We search for the share of Pb replaced by Cd at which the volume per atom of CsPbBr3 (cubic perovskite) reaches 40.25 Å³ within 0.40 Å³, using PBEsol calculations in VASP 6.6.1. The available settings are limited to 0, 25, 50, 75 and 100 %.

The search begins at 75 %, which gives 34.69 Å³. The value falls short of the target. To find the direction, we run a second calculation at 25 %, which gives 38.54 Å³. From a straight line through the two most recent runs, the target lies at roughly 3 %. At 0 %, the closest available setting, we find 40.48 Å³. This lies within the tolerance of the target, and the search ends here.

The table that follows gives each run described above, in chronological order.

| share replaced (%) | volume per atom (Å³) |
|---|---|
| 75 | 34.69 |
| 25 | 38.54 |
| 0 | 40.48 |